Adjustment of biaxial strain in the (0001) plane to reach the required band gap of Ba2SO (R-3m)

At which biaxial strain in the (0001) plane does the band gap of Ba2SO (R-3m) come to 1.711 eV, within 0.009 eV? Calculations with LDA in Quantum ESPRESSO 7.5 answer this. Only the settings -1, 0, +1 and +2 % can be run.

Run 1 at 0 %: 1.778 eV. Since the result exceeds the target and a single point gives no direction, a probe at +1 % follows. It returns 1.837 eV.

A straight line through the last two runs reaches the target at about −1.1 %. The nearest available setting is −1 %, which gives 1.709 eV. The target of 1.711 eV is met within tolerance, and the search stops here.